For LaInCu2O4 (C2/m), where does the volume per atom hit 16.528 Å³, to within 0.030 Å³, as we vary the biaxial strain in the (001) plane? We find out with PBE in the unnamed code. Now, runs can be done at -2, -1, 0, +1 and +2 %, but not at any other setting.

We start at 0 %, which gives 16.381 Å³. The value so far is too low, and since stretching a crystal usually gives it more volume, the next setting to try is +2 %, which gives 16.630 Å³. From the last two runs, a straight line suggests about +1.2 %. So +1 % is next, being the nearest we have, and it comes out at 16.508 Å³. That result is within the tolerance, and the search ends.